### Searching among crystals of space group C2/m that contain oxygen for a crystal with a chosen net spin moment per atom

Among 10 crystals of space group C2/m that contain oxygen, one with a net spin moment per atom of 0.543 μB within 0.020 μB is sought. The calculations use vdW-DF-cx in SIESTA, one candidate at a time. Listed here is volume per atom for the candidates, as found in earlier calculations.

| candidate | volume per atom (Å³) |
|---|---|
| FeRuBi2O6 | 12.17 |
| Ba2SrCdFe2O6 | 15.18 |
| Ba3CdFe2O6 | 15.79 |
| FeCuO2 | 10.96 |
| NiCuO2 | 10.20 |
| AlFeBi2O6 | 11.06 |
| Li2IrO3 | 12.91 |
| ScFeBi2O6 | 12.54 |
| Ba2LaRuO6 | 15.59 |
| Sr3CdFe2O6 | 13.90 |

The choice of candidates draws on earlier results for crystals of space group C2/m that contain oxygen, in which those with a larger volume per atom mostly show a larger net spin moment per atom.

Starting with FeRuBi2O6, the calculation gives 0.441 μB. The value lies below the target. A candidate with a larger volume per atom is needed. Li2IrO3, at 12.91 Å³, gives 0.167 μB. This moved away from the target. Clearly volume per atom is not the only factor, as Li2IrO3 shows, and the search continues. Since the result is too low, Ba3CdFe2O6 is chosen next for its larger volume per atom of 15.79 Å³, and it gives 0.551 μB. Being within the tolerance, this crystal concludes the search.